This search determined the biaxial strain in the (001) plane at which the strain normal to the plane of Co3Ni3Pt2 (P-4m2) equalled -1.081 % within 0.200 %, using PBEsol in VASP. At no setting other than -2, -1, +1 and +2 % was a run possible.

The first run, at +2 %, gave -2.252 %.

The value so far was too low. Since a crystal that is stretched in a plane usually gets thinner across it, the next run used -1 %, which gave 1.154 %.

The straight line through the two most recent results crossed the target near +1.0 %. At +1 %, the nearest available setting, the result was -1.134 %.

The target was reached at +1 %, where the result was -1.134 %. In total, three runs were made.

Each of the runs described above appears in the table below, in the order in which it was made.

```
strain (%)  normal strain (%)
2                      -2.252
-1                      1.154
1                      -1.134
```